Search for the share of Mo replaced by W at which ZrMo2N3 (Cmc2_1) reaches a given lattice parameter c

For ZrMo2N3 (Cmc2_1), the share of Mo replaced by W is varied until the lattice parameter c comes to 5.78 Å within 0.01 Å. Runs use UPET with PET-MAD-S 1.6. Calculations can be run at 0, 25, 50, 75 and 100 % and at no other settings.

Starting at 0 %, the result is 5.73 Å.

The first run used an end of the available range and gave a value below the target. Only settings on one side remain, so 50 % is run next. It gives 5.83 Å.

The last two runs give a linear estimate of about 25 %, so the next run is at 25 %, the nearest available setting. It gives 5.78 Å.

The result lies within the tolerance of the target, and the search stops after three runs.

The table below lists all runs described above, in the order in which they were made.

```
share replaced (%),c (Å)
0,5.73
50,5.83
25,5.78
```